This search looks for the biaxial strain in the (001) plane that gives Ba2MnRuBi4 (I-4m2) a density of 8.261 g/cm³ ± 0.004 g/cm³. The runs are made with MACE-MPA-0 in MACE. The available settings are limited to 0, +0.5, +1 and +1.5 %.

A first calculation at +1.5 % yields 8.175 g/cm³. So far the value is too low. It is known that stretching a crystal usually lowers its density. This points to +0.5 % as the next setting. The result is 8.232 g/cm³.

The linear estimate from the last two runs is about -0.01 %. The next run uses the nearest available setting, 0 %, and gives 8.262 g/cm³. This lies within the tolerance. The search ends after three runs.